Selecting a crystal with a prescribed density from crystals of space group P-6m2

Which of 10 crystals of space group P-6m2 has a density of 11.5 g/cm³, within 0.4 g/cm³? The density is calculated with PBE in SIESTA for one candidate at a time.

The candidates and their known mean atomic mass are listed in the table below.

| candidate | mean atomic mass (u) |
|---|---|
| GaAlN2 | 31.18 |
| HfNbAlC | 77.60 |
| Ta2Nb3P5 | 79.55 |
| TiNbCu2 | 66.97 |
| LiMg7 | 22.13 |
| Na6CS | 22.75 |
| TaRuN2 | 77.51 |
| HfVNi6 | 72.70 |
| LaIr3SiGe | 136.05 |
| HfNbN2 | 74.85 |

Earlier results for crystals of space group P-6m2 show that those with a higher mean atomic mass mostly have a higher density. This guides the choice of candidates.

The search starts with Na6CS, whose density comes out as 1.7 g/cm³. To raise the value, the next candidate is Ta2Nb3P5, with a higher mean atomic mass of 79.55 u. Its result is 8.2 g/cm³. The result lies below the target. The search therefore moves to LaIr3SiGe, whose mean atomic mass is higher at 136.05 u, and obtains 12.8 g/cm³. The search ends without a match. According to the results obtained and the rule guiding the search, the wanted crystal should have a mean atomic mass between 79.55 u and 136.05 u, yet no candidate still untried falls in this range. The nearest value, 12.8 g/cm³, belongs to LaIr3SiGe.